Here we go through 11 crystals that contain sulfur, calculating the electronic permittivity of one at a time with PBEsol in VASP, until one reaches 5.052 within 0.100. From earlier calculations, the candidates have the following band gaps.

```
candidate,band gap (eV)
Sr3PbS4 (Pm-3m),1.353
Mg2ZnCdS4 (P3m1),1.874
Zn3Al3AsP2S3 (Cm),1.695
Mg7ZnS8 (Cmmm),1.815
LiInS2 (R-3m),1.623
Ga3InS4 (Pm),1.699
HgSO4 (F-43m),1.736
CuAg2SeC3S2N3 (Cm),1.917
Zn2GaAgS4 (I-42m),1.465
Na3Lu2YS6 (C2/m),2.098
BaS2 (C2/c),1.488
```

Earlier results for crystals that contain sulfur show that those with a larger band gap mostly have a lower electronic permittivity. This guides the choice of candidates. The search begins with Mg7ZnS8. Its calculated electronic permittivity is 5.912. The result is above the target. Next is CuAg2SeC3S2N3, with a larger band gap of 1.917 eV, which gives 4.194. A linear estimate from the last two results places the target near a band gap of 1.866 eV. The closest remaining candidate is Mg2ZnCdS4, with 1.874 eV. It gives 5.044. This is the crystal we were after, which ends the search after three runs.